Among 9 crystals of space group F-43m, one with a degree of spin polarisation near the Fermi level of 67 %, within 2 %, is sought. The degree of spin polarisation near the Fermi level is calculated for one candidate at a time at the r2SCAN level with GPAW. The crystal structures were not relaxed in these calculations but taken from a prior relaxation with PBE. For every candidate, the mean atomic mass is already available and is listed below.

```
candidate  mean atomic mass (u)
MnGaPtRu                    105
AlCoAgIr                     97
AlFeNiPt                     84
MnCoCuPb                     96
TiAlCoMo                     57
MnGaPtOs                    127
CoCuRePb                    129
AlCoCuIr                     85
AlFeNiRu                     61
```

The choice of candidates is guided by earlier results for crystals of space group F-43m, in which those with a higher mean atomic mass mostly show a higher degree of spin polarisation near the Fermi level. The first candidate, AlCoCuIr, yields a degree of spin polarisation near the Fermi level of 53 %. The value falls short of the target, so a candidate with a higher mean atomic mass is chosen. For AlCoAgIr (97 u), 37 % is obtained. The value obtained for AlCoAgIr does not follow the expected trend, suggesting that factors other than mean atomic mass play a role. Further candidates are calculated. As the result is too low, CoCuRePb is calculated next, its mean atomic mass of 129 u being higher. It yields 68 %. The target of 67 % is thus met by this crystal, and no further candidates were examined.